### The biaxial strain in the (0001) plane that brings Mo2Se3S (P-3m1) to a chosen band gap

The band gap of Mo2Se3S (P-3m1) should come to 0.673 eV, within 0.008 eV. The question is which biaxial strain in the (0001) plane achieves this, and r2SCAN+rVV10 calculations in VASP 6.6.1 settle it. Before these calculations, the structures had already been relaxed with r2SCAN+D3(BJ). The calculations could be run only at -1.5, -0.75, 0, +0.75 and +1.5 %.

A first run at 0 % returns 0.654 eV.

That is too low. A single run does not show which way to go, so a second run follows at -0.75 %. It gives 0.674 eV. It lies within the tolerance of the target. No further run is needed.